# Looking among crystals that contain hafnium for one with the wanted formation energy

The question here is which of 12 crystals that contain hafnium has a formation energy of -1.17 eV/atom, within 0.10 eV/atom. The formation energy is calculated with PBE in VASP 6.6.1, one candidate at a time. For every candidate the mean atomic mass is already available, as shown in the following table.

| candidate | structure | mean atomic mass (u) |
|---|---|---|
| HfTiVMoO8 | P2 | 41.77 |
| HfInN2F | P-6m2 | 68.06 |
| HfTa2Nb2N5 | R3m | 79.62 |
| Hf5Al2C3 | R-3m | 98.24 |
| Sr3Hf2NbO9 | P4/mmm | 57.12 |
| HfSO5 | Pnma | 41.51 |
| HfNbGe2 | R-3m | 104.16 |
| HfCoRh2Ir3As4 | Pm | 119.96 |
| HfTa | R-3m | 179.72 |
| YHfCoNi | Pmc2_1 | 96.26 |
| ZrHfO4 | Pmmn | 55.62 |
| HfTaNb2N4 | C2/m | 75.16 |

The choice was guided by earlier results for crystals that contain hafnium, where those with a higher mean atomic mass mostly had a higher formation energy.

Starting with HfSO5, the result was -2.30 eV/atom. The value is too low, so the next choice was HfTa2Nb2N5, whose mean atomic mass is higher at 79.62 u. It came out at -1.10 eV/atom. That matches the target of -1.17 eV/atom within the tolerance, so this is the crystal I was looking for. It took two runs to find it.